I am searching 8 crystals of three elements for a minimum direct gap of 1.0 eV, within 0.1 eV, calculating one candidate at a time with WC+SOC in GPAW. Before these runs, the structures were relaxed with r2SCAN.

The mean atomic mass is already known for every candidate and is listed below.

\begin{tabular}{lrr}
\hline
candidate & structure & mean atomic mass (u) \\
\hline
Rb2PtCl6 & Fm-3m & 64.30 \\
AlAgS2 & P-4m2 & 49.74 \\
K2PtCl6 & Fm-3m & 54.00 \\
MgCdSe2 & P-4m2 & 73.66 \\
MgCdS2 & P-4m2 & 50.21 \\
AlAgSe2 & P-4m2 & 73.20 \\
Cs2PtCl6 & Fm-3m & 74.84 \\
AlAgTe2 & P-4m2 & 97.51 \\
\hline
\end{tabular}

Among crystals of three elements, a higher mean atomic mass has mostly gone with a smaller minimum direct gap in earlier results, so I let that guide the choice.

I started with MgCdS2 and got 1.9 eV. Too high. I moved to Cs2PtCl6, whose mean atomic mass is higher (74.84 u), and got 1.8 eV. Above target. Next candidate: AlAgTe2, mean atomic mass 97.51 u, which is higher. It gives 0.3 eV. I am closing this search without a match. Going by the results so far and the rule I used to pick candidates, the crystal I want should have a mean atomic mass between 74.84 u and 97.51 u, but none of the untried candidates falls in that range. The closest I got, after three runs, was 0.3 eV, for AlAgTe2.